## Search among crystals that contain titanium for a target minimum direct gap

This section describes how I searched 9 crystals that contain titanium for a minimum direct gap of 3.248 eV (within 0.070 eV), computing the minimum direct gap for each candidate in turn with revPBE in Quantum ESPRESSO.

Each candidate's mean nearest-neighbour distance was already available from earlier calculations. I list them here.

```
candidate	mean nearest-neighbour distance (Å)
PbTiO3 (P4mm)	1.9933
Ba2TiPbO6 (Amm2)	2.1492
Ba2HfTiO6 (Fm-3m)	2.2095
TiO2 (P4_2/mnm)	1.9645
TiCoSb (half-Heusler)	2.5667
TiSiO4 (I-4)	1.6656
TiO2 (P3_221)	1.8260
SrTiO3 (cubic perovskite)	2.1448
BaTiO3 (R3m)	2.0492
```

In earlier results for crystals that contain titanium, the ones whose mean nearest-neighbour distance is larger mostly have a minimum direct gap that is smaller. This trend, which I apply only within crystals that contain titanium, guided the choice.

For the first candidate, TiSiO4, the calculation gives 4.186 eV. Because this is too high, I picked TiO2 (P3_221) next, with a larger mean nearest-neighbour distance (1.8260 Å). The calculation yields 3.416 eV. Drawing a straight line through the two most recent results gives a mean nearest-neighbour distance of roughly 1.8610 Å. I therefore calculated TiO2 (P4_2/mnm) (1.9645 Å), the nearest candidate left, and obtained 1.896 eV. Based on the results so far and the rule that guided the search, the crystal I was looking for should have a mean nearest-neighbour distance between 1.8260 Å and 1.9645 Å. None of the candidates I had not yet tried falls in that range, so I ended the search after three runs. The closest result was that of TiO2 (P3_221), with 3.416 eV.